Crystal selection by minimum direct gap among crystals with the rock-salt structure

Using GPAW 26.7.0 and HSE06@PBE, the minimum direct gap is calculated for candidates from a set of 16 crystals with the rock-salt structure, one at a time, until a value within 0.200 eV of 7.720 eV is found. The geometries are those obtained from an earlier relaxation with r2SCAN. Candidates and their known mean atomic mass:

<table>
<tr><th>candidate</th><th>mean atomic mass (u)</th></tr>
<tr><td>BaO</td><td>76.7</td></tr>
<tr><td>TlCl</td><td>119.9</td></tr>
<tr><td>BaTe</td><td>132.5</td></tr>
<tr><td>InCl</td><td>75.1</td></tr>
<tr><td>SrTe</td><td>107.6</td></tr>
<tr><td>CsBr</td><td>106.4</td></tr>
<tr><td>CsF</td><td>76.0</td></tr>
<tr><td>GeTe</td><td>100.1</td></tr>
<tr><td>RbBr</td><td>82.7</td></tr>
<tr><td>LiF</td><td>13.0</td></tr>
<tr><td>CaO</td><td>28.0</td></tr>
<tr><td>LiH</td><td>4.0</td></tr>
<tr><td>SrO</td><td>51.8</td></tr>
<tr><td>BaSe</td><td>108.2</td></tr>
<tr><td>NaCl</td><td>29.2</td></tr>
<tr><td>LiCl</td><td>21.2</td></tr>
</table>

In earlier results for crystals with the rock-salt structure, crystals with a higher mean atomic mass mostly had a smaller minimum direct gap, and this is used to direct the search.

The search begins with BaO, which gives 3.513 eV.

The value is too low. LiF, with its lower mean atomic mass of 13.0 u, is calculated next and yields 11.626 eV.

From a linear estimate, the target corresponds to a mean atomic mass near 43.7 u. SrO, with 51.8 u, is the nearest remaining choice and gives 5.113 eV.

A straight line through the last two results puts the target at a mean atomic mass of about 36.3 u. Of the remaining candidates, NaCl (29.2 u) comes nearest. It gives 6.497 eV.

Since the value falls short of the target, the search moves to a lower mean atomic mass. LiCl, at 21.2 u, gives 7.764 eV.

This is the crystal that was looked for. No further candidates are examined.